This search asks which of 9 crystals of four elements reaches a volume per atom of 31.15 Å³, within 0.50 Å³. The volume per atom is computed for a single candidate at each step, with PBE+U in VASP 6.6.1. Below, each candidate is listed with its mean atomic mass, which we already know.

| candidate | structure | mean atomic mass (u) |
|---|---|---|
| Li6Mn2GeF18 | P321 | 20.97 |
| MnAlGeO4 | Pnma | 31.22 |
| CsIn2FeF10 | Pmma | 43.46 |
| CrFeBi2O6 | R3 | 62.18 |
| Cs2Rb2Mn2O5 | C2/c | 56.97 |
| MnFeNiO4 | Imma | 33.35 |
| Ba2DyCoO5 | P2_1 | 64.01 |
| LiEuGdTe3 | Pnma | 116.49 |
| NaLa4VO8 | Cmmm | 54.11 |

We let earlier results for crystals of four elements guide the choice. In those, the ones with a higher mean atomic mass mostly have a larger volume per atom.

For CsIn2FeF10, the first candidate, we obtain 15.67 Å³. With the result below the target, the next choice is LiEuGdTe3, which has a higher mean atomic mass of 116.49 u. Its result is 31.45 Å³. With this result within the tolerance, we have found our crystal after two runs in total.